# Selecting from crystals that contain carbon by transverse speed of sound

The target is a transverse speed of sound of 9.7 km/s, with a tolerance of 0.1 km/s, among 8 crystals that contain carbon. Each candidate is calculated in turn with PET-OMAD-S in UPET 0.3.1. Earlier calculations give the volume per atom for every candidate, as listed here.

```
candidate,structure,volume per atom (Å³)
SiC7,P3m1,6.74
Si4SnC5,R3m,11.41
SiSn8C,Imm2,28.64
Ti2Ta2NbC5,Imm2,10.56
Si3GeC2,I-4m2,13.20
Ti3Mo3C5,Cm,10.82
Ti2NbCN2,Amm2,9.93
Nb4CN2,I4/mmm,11.91
```

For crystals that contain carbon, earlier results suggest that the transverse speed of sound is mostly lower where the volume per atom is larger. Candidates are chosen with this in mind.

Starting with Si4SnC5, the calculation gives 5.8 km/s.

Since the value is below the target, a candidate with a smaller volume per atom is chosen: SiC7, at 6.74 Å³. Its result is 9.7 km/s.

This is the crystal that was looked for, so the search ends here.